We have 9 crystals of space group P4/mmm and want one whose Grüneisen parameter is 2.16, give or take 0.03. We calculate the Grüneisen parameter for one candidate after another with PBEsol in VASP 6.6.1.

Earlier calculations already give the formation energy of each candidate, so we list them here.

```
candidate  formation energy (eV/atom)
TaCo2Ag                          0.04
TiRu6Mo                         −0.09
ZrHfGe2                         −0.73
Mg2AgAu                         −0.44
ZrHfN2                          −1.97
Ta3Nb                            0.00
TiNbC2                          −0.81
SrCa2SbN                        −1.10
TaRh2Ir                         −0.65
```

Earlier results for crystals of space group P4/mmm show that those with a higher formation energy mostly have a larger Grüneisen parameter. We use that to pick which candidate to try.

The first candidate is TiRu6Mo, which gives 2.47. Too high. We move to a lower formation energy and take ZrHfGe2, whose formation energy is −0.73 eV/atom. It gives 1.50. If we draw a straight line through the last two points, the target sits near a formation energy of −0.29 eV/atom. The closest remaining candidate is Mg2AgAu, at −0.44 eV/atom, and it gives 2.17. So this is the crystal we are looking for, and we stop after three runs.